# Finding the biaxial strain in the (001) plane at which ZnSe (zinc blende) reaches a target mean nearest-neighbour distance

The aim of this numerical experiment is to find the biaxial strain in the (001) plane at which the mean nearest-neighbour distance of ZnSe (zinc blende) reaches 2.4340 Å, within 0.0010 Å, using rSCAN calculations in GPAW 26.7.0. The setup permits computations at -2.4, -1.6, -0.8 and 0 %, and no further settings are included in the series.

The search opens with a run at 0 %, which gives 2.4470 Å. As the current result is too high and stretching a crystal usually moves its atoms apart, the search continues on the side this indicates, with -1.6 %. That run gives 2.4363 Å. Moving on in the same direction, as the last step did not go far enough, we calculate at -2.4 % and obtain 2.4310 Å. No setting reaches the target of 2.4340 Å within the tolerance. The results for the neighbouring settings -2.4 % and -1.6 % lie on either side of it, and -1.6 %, with 2.4363 Å, is the closer one. A straight line through both results crosses the target at approximately -1.95 %.

For reference, all runs are summarized below in the order in which they were made.

| strain (%) | mean nearest-neighbour distance (Å) |
|---|---|
| 0 | 2.4470 |
| -1.6 | 2.4363 |
| -2.4 | 2.4310 |